Among 14 crystals of space group P2/c, we look for one whose band gap comes to 3.51 eV within 0.10 eV, calculating the band gap with PBEsol in VASP for one candidate after another.

As a starting point, the following table lists the mean nearest-neighbour distance for each candidate, as known from earlier calculations.

| candidate | mean nearest-neighbour distance (Å) |
|---|---|
| MgNb2O6 | 1.88 |
| FeNiB2 | 1.93 |
| BiSb | 2.97 |
| AgAuSn8 | 2.86 |
| SnPb | 3.05 |
| VGaO4 | 1.81 |
| YTaS4 | 2.44 |
| Ag2Au2Pt | 2.82 |
| GeSnO4 | 1.91 |
| HfWSi4 | 2.53 |
| Ca2Mg4Se3S3 | 2.66 |
| Hf2SiGeO8 | 1.76 |
| In2AuSb2 | 2.85 |
| NbAlO4 | 1.89 |

Earlier results for crystals of space group P2/c show that those with a larger mean nearest-neighbour distance mostly have a smaller band gap. This guides the choice among the candidates.

We begin with AgAuSn8, for which the calculation gives 0.00 eV. To raise the result, a crystal with a smaller mean nearest-neighbour distance is chosen, namely Hf2SiGeO8 at 1.76 Å, and it yields 4.78 eV. On a linear estimate from the last two results, the target corresponds to a mean nearest-neighbour distance of roughly 2.05 Å. The closest remaining candidate is FeNiB2, at 1.93 Å, which yields 0.00 eV. Joining the last two results by a straight line suggests a mean nearest-neighbour distance of about 1.81 Å for the target. Among the crystals not yet calculated, VGaO4, with 1.81 Å, lies nearest, and its result is 1.50 eV. With the value of 4.78 eV for Hf2SiGeO8 as the nearest result, the search has reached its end. What has been computed so far, read together with the rule that shaped the search, requires a mean nearest-neighbour distance between 1.76 Å and 1.81 Å. Among the candidates still untried, none has a mean nearest-neighbour distance in that range.